Goal: an elastic constant C12 of 59 GPa, within 3 GPa, among 12 crystals that contain yttrium. Method: MACE-MPA-0 in MACE 0.3.16, applied to one candidate after another.

The following table lists the mean nearest-neighbour distance of the candidates. All values come from earlier calculations.

```
candidate      structure  mean nearest-neighbour distance (Å)
LaYBr6               P-6                                2.952
Y2Fe2Ni6CuPt       P-6m2                                2.513
YAuTeO              P3m1                                2.429
Y2CuO4            I4/mmm                                2.127
YAl2InO6           P-3m1                                1.951
YTaSiGeO8          I-4m2                                1.790
Y2ScInN4            R-3m                                2.365
YSc2Ga2N5            R3m                                2.217
LuY3O6                R3                                2.226
Y2ScGaN4             R3m                                2.306
YSc3Ga3In2P9        P31m                                2.610
YMn6Si2Ge2Sn2     P6/mmm                                2.596
```

Earlier results on crystals that contain yttrium help here. Where the mean nearest-neighbour distance is larger, the elastic constant C12 is mostly lower. The next candidate is chosen on this basis.

First candidate: Y2ScGaN4, with an elastic constant C12 of 122 GPa. Too high. The next choice is LaYBr6, whose mean nearest-neighbour distance is larger, at 2.952 Å. Its result is 26 GPa. The linear estimate from the last two results is a mean nearest-neighbour distance of about 2.730 Å. Among the remaining candidates, YSc3Ga3In2P9 is nearest, with 2.610 Å. The result is 62 GPa. This is the crystal we were looking for. Its result matches the target, 59 GPa.